Among 10 films with (10-10) faces, one is wanted with a surface energy of 3.15 J/m², give or take 0.08 J/m². The surface energy comes from PBE calculations in the unnamed plane-wave code, run for one candidate at a time. The table below lists the mean nearest-neighbour distance of each candidate, taken from earlier calculations.

| candidate | crystal structure | film | mean nearest-neighbour distance (Å) |
|---|---|---|---|
| Zn3Cd3TeSe3S2(10-10) | P31m | 12.6 Å | 2.45 |
| NbAl5(10-10) | P6_322 | 8.7 Å | 2.73 |
| Al5GaAs6(10-10) | P31m | 18.2 Å | 2.46 |
| CuAu5Sn6(10-10) | P-3m1 | 7.6 Å | 2.76 |
| Hf2InC(10-10) | P6_3/mmc | 8.6 Å | 2.45 |
| MoN(10-10) | P6_3/mmc | 9.9 Å | 2.13 |
| ScNbInC(10-10) | P6_3mc | 11.3 Å | 2.40 |
| ReB2(10-10) | P6_3/mmc | 10.1 Å | 1.92 |
| AlAs(10-10) | wurtzite | 10.4 Å | 2.44 |
| PdTe2(10-10) | CdI2 type | 7.1 Å | 2.67 |

In earlier results for films with (10-10) faces, the ones with a larger mean nearest-neighbour distance mostly had a lower surface energy. This serves as a guide for the search.

The first crystal calculated is Zn3Cd3TeSe3S2(10-10). Its surface energy is 0.25 J/m². Too low. Moving to a smaller mean nearest-neighbour distance, the next choice is ReB2(10-10) (1.92 Å), which yields 3.20 J/m². With 3.20 J/m², ReB2(10-10) meets the target of 3.15 J/m², after two runs.